Finding a crystal with a chosen minimum direct gap among crystals of three elements

The task is to find a crystal with a minimum direct gap of 2.14 eV among 13 crystals of three elements. A result within 0.20 eV counts. We run DD-r2SCANH in VASP, one candidate at a time. Before these calculations, each structure was relaxed with r2SCAN.

The mean atomic mass needs no new calculation. Here are the known values for all candidates.

```json
[
  {"candidate": "InAuS2", "structure": "R-3m", "mean atomic mass (u)": 93.98},
  {"candidate": "Bi2TeO6", "structure": "Cmce", "mean atomic mass (u)": 71.28},
  {"candidate": "ZnSnO3", "structure": "R3c", "mean atomic mass (u)": 46.42},
  {"candidate": "SrBi2O6", "structure": "P-31m", "mean atomic mass (u)": 66.84},
  {"candidate": "TaAlPt", "structure": "half-Heusler", "mean atomic mass (u)": 134.34},
  {"candidate": "ScAuS2", "structure": "R-3m", "mean atomic mass (u)": 76.51},
  {"candidate": "CsBe4P3", "structure": "P4/mmm", "mean atomic mass (u)": 32.74},
  {"candidate": "MgCdTe2", "structure": "R3m", "mean atomic mass (u)": 97.98},
  {"candidate": "YBiO3", "structure": "P-3m1", "mean atomic mass (u)": 69.18},
  {"candidate": "LuInN2", "structure": "I4_1/amd", "mean atomic mass (u)": 79.45},
  {"candidate": "Hf3TiO8", "structure": "P-43m", "mean atomic mass (u)": 59.28},
  {"candidate": "ZrAlAu", "structure": "half-Heusler", "mean atomic mass (u)": 105.06},
  {"candidate": "Lu2Si2O7", "structure": "C2/m", "mean atomic mass (u)": 47.10}
]
```

Here a rule from crystals of three elements helps. As the mean atomic mass goes up, the minimum direct gap mostly goes down in these crystals. We choose accordingly.

First up: YBiO3. We get a minimum direct gap of 3.82 eV. Too high, so the next pick has a higher mean atomic mass. That is InAuS2, at 93.98 u, and it comes out at 2.27 eV. That is our crystal. In total we made two runs.